The question is which pressure gives AlB3P2N2 (R3m) a density of 3.225 g/cm³, allowing a deviation of 0.007 g/cm³. I answer it with UPET 0.3.1, at the PET-OMat-S level. Only the settings 0, 3, 6 and 9 GPa are open to calculation.

The run at 0 GPa comes first and gives 3.079 g/cm³. Because pressure raises the density, a value that is too low tells me which side to search. I choose 6 GPa and obtain 3.177 g/cm³.

A linear estimate from the last two runs puts the target near 8.9 GPa. I run at 9 GPa, the closest available setting, and get 3.222 g/cm³. With this value inside the tolerance, the search is complete after three runs.